This section seeks the biaxial strain in the (10-10) plane at which MgZn5O6 (P3m1) attains a density of 5.29 g/cm³, to within 0.01 g/cm³, using PBEsol as implemented in VASP 6.6.1. Calculations are available only at -3, -1.5, 0, +1.5 and +3 %, so the answer can be given only in terms of these settings.

A first calculation at 0 % gives a value of 5.22 g/cm³. The value obtained so far is too low, and since stretching a crystal usually lowers its density, the next run was placed at −3 %, which gave 5.36 g/cm³. A linear estimate from the two latest runs gives about −1.5 % for the target, and the nearest available setting, −1.5 %, produces 5.29 g/cm³. This falls within the tolerance around the target of 5.29 g/cm³, so the search closes after three runs.